Objective: find the strain along [010] under uniaxial stress at which the band gap of AlGa5P6 (Cm) reaches 1.468 eV within 0.010 eV. Each run is a PBE calculation in Quantum ESPRESSO. Runs are available only at the following settings: -3, -2, -1 and 0 %.

At 0 %, the calculated value is 1.637 eV. First run: boundary setting, value too high. Consequently only one direction is open. The next run, with -1 %, returns 1.570 eV.

Direction correct, step insufficient. Next run at -3 %: 1.375 eV. Assuming a linear dependence between the last two runs gives -2.0 %. The closest setting available, -2 %, yields 1.475 eV. This is within the tolerance, and the search ends.